For Sc2Al2InN5 (R-3m), the share of Al replaced by Ga is to be found at which the lattice parameter b comes to 3.1332 Å, with a tolerance of 0.0040 Å. The runs are done with SevenNet-l3i5 in SevenNet. The runs are restricted to 0, 25, 50, 75 and 100 %.

The search is started at 100 %, where 3.1713 Å results. Too high a value was returned by the first run, made at an extreme setting. This left settings on a single side, of which 75 % was taken next. It gave 3.1507 Å.

A straight line through the last two runs reaches the target at about 54 %. The nearest available setting, 50 %, gives 3.1315 Å. Since the tolerance is satisfied, the search stops at this point, after three runs.